Here the target is a density of 15.148 g/cm³ for CuAu (P4/mmm), within 0.008 g/cm³, and the quantity we vary is the biaxial strain in the (001) plane. Calculations are done with PBEsol in VASP. Keep in mind that calculations are available only at -1, -0.5, 0, +0.5 and +1 %, so the answer has to be one of these settings.

Starting at 0 %, we find 15.214 g/cm³.

So far the result is too high. Recall that stretching a crystal usually lowers its density. Following that, we try +0.5 % next and obtain 15.169 g/cm³.

Not far enough yet. A run further along, at +1 %, yields 15.144 g/cm³.

This meets the target of 15.148 g/cm³ within the tolerance, so no further runs are needed.